Among 8 crystals of three elements, one with a density of 8.4 g/cm³ within 0.3 g/cm³ is sought. The calculations use optB86b-vdW in VASP 6.6.1, one candidate at a time.

Below, each candidate is listed with its known mean atomic mass.

<table>
<tr><th>candidate</th><th>structure</th><th>mean atomic mass (u)</th></tr>
<tr><td>CoNi2Si6</td><td>Immm</td><td>38.3</td></tr>
<tr><td>NaHF2</td><td>R-3m</td><td>15.5</td></tr>
<tr><td>GaInSb2</td><td>R3m</td><td>107.0</td></tr>
<tr><td>ZrHf2N</td><td>Cmmm</td><td>115.6</td></tr>
<tr><td>Li6AsP</td><td>P-6m2</td><td>18.4</td></tr>
<tr><td>CoNiSn8</td><td>C222</td><td>106.7</td></tr>
<tr><td>Cd2TeSe</td><td>P-6m2</td><td>107.8</td></tr>
<tr><td>ZnGeN2</td><td>P-6m2</td><td>41.5</td></tr>
</table>

The choice of candidates draws on earlier results for crystals of three elements, in which those with a higher mean atomic mass mostly show a higher density.

The search begins with NaHF2, which gives 2.2 g/cm³. Since the result is too low, Cd2TeSe is chosen next for its higher mean atomic mass of 107.8 u, and it gives 6.9 g/cm³. The value lies below the target. A candidate with a higher mean atomic mass is needed. ZrHf2N, at 115.6 u, gives 11.0 g/cm³. Closest so far is Cd2TeSe, at 6.9 g/cm³. Based on the results and the search rule, the wanted mean atomic mass lies between 107.8 u and 115.6 u, but none of the candidates still untried falls there. The search is therefore closed without a match.